Question: which of 11 crystals of space group P-31m reaches a Debye temperature of 296.9 K, within 8.0 K? Candidates are taken one by one and calculated with PET-OMat-S in UPET. Earlier calculations give the following values of mean nearest-neighbour distance for the candidates.

| candidate | mean nearest-neighbour distance (Å) |
|---|---|
| PdAs2O6 | 1.91 |
| Al6CoNi2 | 2.46 |
| Zr10CuAuSn6 | 2.88 |
| Zr10Ge7 | 2.75 |
| Al6Co2Ni | 2.46 |
| NiAs2O6 | 1.89 |
| SrPd2O6 | 2.04 |
| SrPt2O6 | 2.06 |
| Mn2Ir7 | 2.66 |
| CaCo2O6 | 1.90 |
| CdPb2Cl6 | 2.75 |

Earlier results for crystals of space group P-31m show that those with a larger mean nearest-neighbour distance mostly have a lower Debye temperature. This guides the choice of the next candidate.

First calculated: SrPd2O6, giving 346.7 K. Too high, so a larger mean nearest-neighbour distance is wanted next. SrPt2O6, with 2.06 Å, gives 296.3 K. This crystal is the one that was looked for, so the search stops here.